Here's a search for the biaxial strain in the (001) plane at which V3Si (Pm-3n) has a density of states near the Fermi level of 1.26 states/eV per atom (tolerance 0.01 states/eV per atom). All runs are PBEsol, done in VASP 6.6.1. For reference, the setup only allows runs at 0, +1, +2 and +3 %.

The first setting tried is 0 %, which gives 1.49 states/eV per atom. That first value was too high, and because it came from the setting at the edge of the range, there's just one direction left to try. +1 % came next and gave 1.41 states/eV per atom. Drawing a straight line through the last two results puts the target at roughly +2.9 %. The closest available setting, +3 %, gives 1.26 states/eV per atom. This one is inside the tolerance, which ends the search.

For reference, this table lists every run from above in the order they were done.

```
strain (%)  DOS within 0.2 eV of the Fermi level (states/eV per atom)
0                                                                1.49
1                                                                1.41
3                                                                1.26
```